# Searching crystals that contain tin for a target density

The candidates are 11 crystals that contain tin, and the target is a density of 8.64 g/cm³, within 0.20 g/cm³. Calculations with PBE in VASP treat them one at a time.

For all candidates, the mean atomic mass is available beforehand:

```json
[
  {"candidate": "Nb6InSn", "structure": "Pm-3", "mean atomic mass (u)": 99},
  {"candidate": "Si3Sn", "structure": "P3m1", "mean atomic mass (u)": 51},
  {"candidate": "Cu2SnBi", "structure": "P-6m2", "mean atomic mass (u)": 114},
  {"candidate": "La2HgSnO6", "structure": "R-3", "mean atomic mass (u)": 69},
  {"candidate": "In3Pd8Sn", "structure": "P-6m2", "mean atomic mass (u)": 110},
  {"candidate": "HfSi2SnO8", "structure": "P-1", "mean atomic mass (u)": 40},
  {"candidate": "MgSnTeSe", "structure": "P3m1", "mean atomic mass (u)": 87},
  {"candidate": "Sn2SeS", "structure": "Pmm2", "mean atomic mass (u)": 87},
  {"candidate": "Si5Sn4C", "structure": "Cm", "mean atomic mass (u)": 63},
  {"candidate": "ScSnSe2I", "structure": "I-4m2", "mean atomic mass (u)": 90},
  {"candidate": "MnAlCoSn", "structure": "F-43m", "mean atomic mass (u)": 65}
]
```

Earlier results for crystals that contain tin show that those with a higher mean atomic mass mostly have a higher density, and this guides the choice of candidates.

The first candidate is In3Pd8Sn, with a density of 10.59 g/cm³. A value that is too high calls for a lower mean atomic mass, so MgSnTeSe, whose mean atomic mass is 87 u, is calculated next, giving 4.20 g/cm³. The last two results, taken along a straight line, suggest a mean atomic mass of roughly 103 u. Among the candidates left, Nb6InSn with 99 u is the closest match and gives 8.73 g/cm³. With this result the crystal sought is found, and no further candidates are examined.